## Screening films that contain aluminium for a chosen band gap

In this example we search 13 films that contain aluminium for a band gap of 2.366 eV, allowing 0.090 eV, and we calculate the band gap of one candidate at a time with LDA in CP2K. Each candidate's mean nearest-neighbour distance is already available from earlier calculations, and the table below sets these values out.

```
candidate        crystal structure    film  mean nearest-neighbour distance (Å)
Al2Ni(10-10)                 P-3m1  12.0 Å                                 2.36
NaAlSi(100)                 P4/nmm   6.2 Å                                 2.67
Al4Cu(110)                    Immm   9.0 Å                                 2.64
AlGaB2N4(11-20)               P3m1   7.2 Å                                 1.59
Al2O3(100)                    C2/m  11.6 Å                                 1.77
AlB2N3(010)                     Cm   6.6 Å                                 1.52
AlInAs2(11-20)                P3m1   4.1 Å                                 2.43
AlIn2SbP2(010)                Imm2   6.4 Å                                 2.51
AlGaInN3(100)                 P2_1   9.8 Å                                 1.89
Al6Ga(100)                    C2/m  14.1 Å                                 2.74
AlBSb2(11-20)                  R3m   8.1 Å                                 2.34
Al2CS(11-20)                   R3m   5.2 Å                                 1.97
Al2S3(0001)                   R-3c  10.9 Å                                 2.33
```

Since earlier results for films that contain aluminium mostly pair a larger mean nearest-neighbour distance with a smaller band gap, we can use the mean nearest-neighbour distance to steer the search among these candidates.

The first candidate is Al6Ga(100), and the calculation gives a band gap of 0.000 eV. Since the value is too low, the search turns to a smaller mean nearest-neighbour distance, choosing Al2CS(11-20) (1.97 Å). It gives 0.000 eV. As the last result is too low, we pick AlB2N3(010), whose mean nearest-neighbour distance of 1.52 Å is smaller, and find 2.316 eV. With this result inside the tolerance, we have found the crystal we were looking for.